Which of 10 crystals of space group Cm that contain selenium has a band gap of 1.4 eV, within 0.1 eV? The band gap is calculated for one candidate at a time with PBE0@PBE in GPAW 26.7.0. All structures used here were relaxed beforehand with r2SCAN+D3(BJ). As a guide, the known values of the mean atomic mass are listed below for each candidate.

| candidate | mean atomic mass (u) |
|---|---|
| BiSbTe2Se | 132.98 |
| Ga4TeSe3 | 80.43 |
| In2TeSe | 109.05 |
| Mo4Te2SeS5 | 73.19 |
| Zr2Se3S | 75.24 |
| Bi2As4Te8Se | 121.16 |
| Zr2Hf3SeS9 | 72.36 |
| Al8Te2Se3S3 | 50.26 |
| Ga2InTeSe2 | 89.97 |
| ZrHf2Se4S2 | 92.02 |

Among crystals of space group Cm that contain selenium, a higher mean atomic mass has mostly gone together with a smaller band gap in earlier results, and the choice of candidates is guided by this.

1. For BiSbTe2Se, the first candidate, the band gap comes out as 1.2 eV.
2. This is too low, so a crystal with a lower mean atomic mass comes next: Bi2As4Te8Se, whose mean atomic mass is 121.16 u. It gives 1.2 eV.
3. The value falls short of the target, so we turn to a lower mean atomic mass and calculate In2TeSe (109.05 u), which yields 1.4 eV.

With this result, the crystal sought has been found, after three runs in total.